Looking through crystals of two elements for a target Fermi velocity

Using sX-LDA in VASP 6.6.1, we search 8 crystals of two elements for one with a Fermi velocity of 6.25 ×10⁵ m/s, allowing a deviation of 0.20 ×10⁵ m/s. Candidates are calculated one at a time. For the structure relaxation, r2SCAN was used, which is not the method behind the values shown here. The table below lists the mean atomic mass of each candidate, which is already known.

| candidate | structure | mean atomic mass (u) |
|---|---|---|
| HgSe | rock salt | 139.8 |
| Al2Pt | antifluorite | 83.0 |
| PtW | Pmma | 189.5 |
| AlAs | NiAs type | 51.0 |
| IrW | P4/mmm | 188.0 |
| RhW | P4/mmm | 143.4 |
| HfIr | P4/mmm | 185.4 |
| InAg3 | Cu3Au type | 109.6 |

We can narrow the search with a trend seen in earlier results for crystals of two elements: those with a higher mean atomic mass mostly have a lower Fermi velocity.

A first calculation for RhW gives 9.17 ×10⁵ m/s.

Too high. The next choice is PtW, with a higher mean atomic mass of 189.5 u, and it yields 5.49 ×10⁵ m/s.

Drawing a straight line through the previous two points, the target should be near a mean atomic mass of 180.0 u. The nearest remaining candidate is HfIr, at 185.4 u, which gives 6.07 ×10⁵ m/s.

With a result this close to 6.25 ×10⁵ m/s, this crystal is the answer, found after three runs.